Target: a maximum zone-centre phonon frequency without LO shift of 165.20 cm⁻¹, within 10.00 cm⁻¹, among 14 crystals that contain antimony. Each candidate is calculated in turn with PBE in SIESTA 5.4.2.

Values of mean nearest-neighbour distance from earlier calculations are given for each candidate in the table below.

| candidate | structure | mean nearest-neighbour distance (Å) |
|---|---|---|
| BaPtSb | P-6m2 | 2.9982 |
| GaSbN2 | P-4m2 | 2.0969 |
| Al2GaSb2As | Imm2 | 2.5737 |
| GaInSb2 | P3m1 | 2.7586 |
| CaZn2Sb2 | P-3m1 | 2.8132 |
| CsSbF6 | R-3 | 2.1074 |
| AlGaSbAs | R3m | 2.5648 |
| Al2In2Sb3As | Pmm2 | 2.6942 |
| In2SbP | R3m | 2.6744 |
| InAuSb2 | P3m1 | 2.7712 |
| LiMgSb | half-Heusler | 2.7846 |
| Na4PtRuSb4 | C2/m | 2.8663 |
| ScPtSb | half-Heusler | 2.7757 |
| Al2SbAs | P-4m2 | 2.5729 |

Among crystals that contain antimony, a larger mean nearest-neighbour distance has mostly gone with a lower maximum zone-centre phonon frequency without LO shift in earlier results. The choice is guided by this.

The search starts with GaInSb2, for which a maximum zone-centre phonon frequency without LO shift of 197.92 cm⁻¹ is obtained.

The result is too high, so a crystal with a larger mean nearest-neighbour distance is taken next: CaZn2Sb2, with 2.8132 Å. It gives 188.75 cm⁻¹.

A straight line through the last two points meets the target at a mean nearest-neighbour distance of about 2.9534 Å. BaPtSb is taken as nearest, at 2.9982 Å, and gives 165.96 cm⁻¹.

With 165.96 cm⁻¹, BaPtSb meets the target. This took three runs.